### Pressure and the mean nearest-neighbour distance of ScTaO4 (Cmc2_1)

In this example, runs with PBEsol in GPAW are made at different settings of pressure until the mean nearest-neighbour distance of ScTaO4 (Cmc2_1) lies within 0.002 Å of 1.925 Å. Calculations are available only at the following settings: 0, 3, 6 and 12 GPa.

The search starts at 0 GPa. The result there is 1.955 Å.

So far the value is too high. It is known that pressure usually brings the atoms closer together. The search therefore moves to 6 GPa, with the result 1.937 Å.

A straight line through the last two runs reaches the target at about 10.0 GPa. The nearest available setting is 12 GPa, which gives 1.925 Å.

This is within the tolerance, so the search ends.